Finding the pressure at which TaC (P3m1) reaches a target mean nearest-neighbour distance

Which pressure gives TaC (P3m1) a mean nearest-neighbour distance of 2.057 Å? We accept results within 0.001 Å. The calculations use the unnamed code with r2SCAN. The available settings are 0, 2, 4, 6 and 8 GPa. Runs at any other setting are not possible.

At 4 GPa, the first run gives 2.066 Å. From physics we know that pressure usually brings the atoms closer together. The current value is too high, so we move to 6 GPa. The result is 2.060 Å. The step helped, but too little. A run further on, at 8 GPa, gives 2.055 Å. We end with the pair 6 GPa and 8 GPa. They are neighbours, and their results lie on either side of 2.057 Å. Neither is within the tolerance. The closer one is 8 GPa, at 2.055 Å. Along a straight line between the two results, the target would be reached at about 7.2 GPa.

The next table gives every run from this text, from first to last.

```
pressure (GPa)  mean nearest-neighbour distance (Å)
4                                             2.066
6                                             2.060
8                                             2.055
```